A hunt through films that contain germanium for a given surface energy

There are 15 films that contain germanium to choose from. We want one with a surface energy of 1.39 J/m², give or take 0.08 J/m². Each candidate is calculated in turn with LDA in CP2K. For each candidate, the mean nearest-neighbour distance comes from earlier calculations. They are listed here.

| candidate | crystal structure | film | mean nearest-neighbour distance (Å) |
|---|---|---|---|
| Sc2GeTe4(100) | I-4m2 | 8.7 Å | 2.765 |
| CoGe(001) | P2_13 | 9.3 Å | 2.308 |
| Ge2SnN4(010) | P2_1/m | 4.8 Å | 1.801 |
| ZrTiSi2Ge2(110) | F222 | 4.3 Å | 2.524 |
| GeO2(001) | rutile | 8.7 Å | 1.794 |
| Si2Ge2SnC(100) | Imm2 | 5.4 Å | 2.141 |
| Cu2GeSe3(010) | Imm2 | 11.7 Å | 2.321 |
| GeSb(001) | rock salt | 14.3 Å | 2.754 |
| CaGeBP(100) | P4/nmm | 4.0 Å | 2.123 |
| TiSiGe(001) | C2/c | 10.9 Å | 2.521 |
| CdGeAs2(110) | I-42d | 4.2 Å | 2.395 |
| Ge3N4(0001) | P6_3/m | 4.6 Å | 1.756 |
| Ge2TeS(010) | Cm | 8.0 Å | 2.505 |
| GeSb2Te2Se2(10-11) | R-3m | 7.1 Å | 2.655 |
| Sc2GeTe3Se(010) | Imm2 | 8.7 Å | 2.668 |

Earlier results give a useful hint, at least for films that contain germanium. The mean nearest-neighbour distances and surface energies mostly move in opposite directions. So a candidate with a larger mean nearest-neighbour distance likely has a lower surface energy. First up is Cu2GeSe3(010), with a surface energy of 0.47 J/m². That falls short. Next is Ge2SnN4(010), whose mean nearest-neighbour distance is smaller at 1.801 Å. The calculation yields 2.21 J/m². Fitting a straight line to the last two results gives a mean nearest-neighbour distance of about 2.046 Å. So CaGeBP(100) is next, at 2.123 Å. Its result is 0.82 J/m². The search has not found the crystal it was after. Its mean nearest-neighbour distance should be between 1.801 Å and 2.123 Å, judging by the results so far and by the rule that steered the search. None of the candidates not yet tried lies there. The nearest result was for CaGeBP(100), at 0.82 J/m².